PET-MAD-S 1.6 calculations in UPET, done one candidate at a time, are used to find which of 13 crystals that contain calcium has a bulk modulus within 3.00 GPa of 33.79 GPa. From earlier calculations we already know the mean nearest-neighbour distance of every candidate, as the following table shows.

\begin{tabular}{lrr}
\hline
candidate & structure & mean nearest-neighbour distance (Å) \\
\hline
SrCaPBr & P4/mmm & 2.943 \\
NaCaLaCl6 & P312 & 2.774 \\
Ca4Si6BC & R3 & 2.313 \\
CaPb2 & Pnma & 3.258 \\
CaMgZn2Sn2Se8 & C2 & 2.516 \\
CaScGaN2 & R3m & 2.180 \\
BaCaSi4 & C222\_1 & 2.656 \\
CaBe2N2 & P-3m1 & 1.870 \\
SrCa3Hg2Sn2 & P-4m2 & 3.342 \\
CaHgF3 & R3c & 2.303 \\
CaAg2S2 & P-3m1 & 2.677 \\
CaPb2P2 & P-3m1 & 2.806 \\
Ca3AsCl3 & Pm-3m & 2.874 \\
\hline
\end{tabular}

The choice is guided by earlier results for crystals that contain calcium, in which a larger mean nearest-neighbour distance mostly goes with a lower bulk modulus.

The search begins with Ca4Si6BC, for which the bulk modulus is 77.44 GPa.

The value is too high. CaPb2P2, whose mean nearest-neighbour distance is larger at 2.806 Å, comes next and gives 32.87 GPa.

This crystal therefore meets the target of 33.79 GPa, and the search is complete.